We want to find the biaxial strain in the (001) plane at which HfTa2C3 (Immm) has a density of 14.174 g/cm³, within 0.020 g/cm³. The runs are done with r2SCAN, using the unnamed plane-wave code. We should keep in mind that runs can only be made at the following settings: -1.5, -1, -0.5 and 0 %.

At 0 %, the starting point, the result is 13.876 g/cm³.

The value so far is too low. Since stretching a crystal usually lowers its density, the next setting should lie on the side this indicates, and so we take -1 %, which gives 14.082 g/cm³.

Treating the last two runs as lying on a straight line, the target falls at about -1.45 %. At -1.5 %, the nearest available setting, we find 14.185 g/cm³.

This is within the tolerance, and the search is complete after three runs.